The question was which of 15 crystals of space group Cm had a Young's modulus of 167.8 GPa, within 8.0 GPa. We calculated the Young's modulus one candidate at a time, with PET-OMAD-S in UPET.

Here is the mean nearest-neighbour distance for each candidate, as known from earlier calculations.

| candidate | mean nearest-neighbour distance (Å) |
|---|---|
| Al6Ga4InBSb12 | 2.5792 |
| Ga3B3Sb4As2 | 2.2761 |
| Al2In4SbAs5 | 2.5353 |
| Al3In3As5P | 2.4767 |
| Mg3ZnO4 | 1.9720 |
| InB4P5 | 2.0203 |
| Sc3Ga2InN6 | 2.1635 |
| Si6SnC3 | 1.9272 |
| Cd2TeSe | 2.6924 |
| ZnCdHgSe3 | 2.5088 |
| KLiAg6Se4 | 2.6776 |
| YAlInN3 | 2.0232 |
| Sc3Al2GaN6 | 1.9492 |
| In4BP5 | 2.3186 |
| Si4GeSn2C | 2.2018 |

Among crystals of space group Cm, earlier results showed a larger mean nearest-neighbour distance mostly going with a lower Young's modulus, and that guided which candidate we picked.

The first candidate was Al6Ga4InBSb12, and its Young's modulus came out as 68.5 GPa. It was too low, so we went for a crystal with a smaller mean nearest-neighbour distance. That was Si4GeSn2C, at 2.2018 Å, and it came out at 109.4 GPa. That was too low, so the next crystal had a smaller mean nearest-neighbour distance. It was Mg3ZnO4, with 1.9720 Å, and it gave 111.3 GPa. To bring the value up, the next pick had a smaller mean nearest-neighbour distance. It was Si6SnC3, whose mean nearest-neighbour distance was 1.9272 Å, and the result was 162.5 GPa. This was the crystal we wanted, so we stopped there.